Using PBEsol in Quantum ESPRESSO, I searched for the biaxial strain in the (010) plane at which the band gap of ScTaPb2O6 (Amm2) equals 2.825 eV, within a tolerance of 0.005 eV. Runs are possible only at the following settings: 0, +1.2, +2.4 and +3.6 %.

The starting point was 0 %, where the result was 2.789 eV. +1.2 % was tried next, because the first run, made at the end of the range of settings, gave a value that was too low and left candidates on one side only. It gave 2.824 eV. With this result the target is met within the tolerance, after two runs.